## Finding the strain along [11-20] under uniaxial stress at which Ga6In2Se5S3 (P3m1) reaches a given minimum direct gap

For Ga6In2Se5S3 (P3m1), the minimum direct gap depends on the strain along [11-20] under uniaxial stress. The aim is a minimum direct gap of 0.83 eV, within 0.01 eV. We calculate it with PBE+D3(BJ) in VASP 6.6.1. Only the settings -1.6, -0.8, 0, +0.8 and +1.6 % can be computed. Values between them are not available.

The first run, at +0.8 %, gives 0.70 eV. The result lies too low. A single run cannot tell us the direction. A second run at +1.6 % gives 0.64 eV. A straight line through the two latest results suggests about -0.93 %. Since -0.8 % is the nearest setting, we run there. It gives 0.83 eV. With 0.83 eV at -0.8 %, the target is met. The search is finished after three runs.

The table below lists all runs described above, in the order in which they were made.

| strain (%) | minimum direct gap (eV) |
|---|---|
| 0.8 | 0.70 |
| 1.6 | 0.64 |
| -0.8 | 0.83 |